The exercise asked at which biaxial strain in the (001) plane the density of ZrSi (Pnma) reached 5.37 g/cm³, within 0.03 g/cm³. Calculations with r2SCAN in the unnamed code were used to answer it. The available settings were -3, -1.5, 0, +1.5 and +3 %, and no calculations were made between or beyond them.

Starting at 0 %, we found 5.61 g/cm³. Given a value that was too high, and given that stretching a crystal usually lowers its density, the search moved to +1.5 %. The calculation returned 5.48 g/cm³. The linear estimate from the last two runs was about +2.8 %. The closest setting available was +3 %, and it gave 5.37 g/cm³. The value was within the tolerance of the target, which ended the search.